The target is a density of 8.540 g/cm³ ± 0.030 g/cm³ for Ru4Si3Ge (R3). The biaxial strain in the (0001) plane is varied and each setting is evaluated with r2SCAN in VASP 6.6.1. Calculations are available only at the following settings: -1.5, 0, +1.5 and +3 %.

The first setting, -1.5 %, yields 8.892 g/cm³. The current value is too high. Since stretching a crystal usually lowers its density, the next run uses 0 % and gives 8.710 g/cm³. Taking the last two results as linear gives about +1.4 % for the target. The nearest available setting is +1.5 %, with 8.528 g/cm³. This agrees with the target within the tolerance. The search ends after three runs.

The complete run sequence, in order of execution, is given below.

```
strain (%)  density (g/cm³)
-1.5                  8.892
0                     8.710
1.5                   8.528
```